At which biaxial strain in its plane does Sb2S3 (single layer) have a band gap of 1.300 eV, within 0.009 eV? Calculations with PBE in VASP 6.6.1 provide the answer. We cannot choose the setting freely, because runs are possible only at -2, -1, 0, +1 and +2 %.

A first calculation at 0 % yields 1.359 eV. That is too high, and a single run does not show which way to move, so a second run follows at −1 %. It gives 1.410 eV.

From a straight line through the two latest points, the target should lie near +1.2 %. The closest setting available, +1 %, yields 1.298 eV. Since this lies within the tolerance, no further runs are needed. In total the search took three runs.

Each run mentioned above appears in the table that follows, in the sequence in which it was carried out.

```
strain (%)  band gap (eV)
0                   1.359
−1                  1.410
1                   1.298
```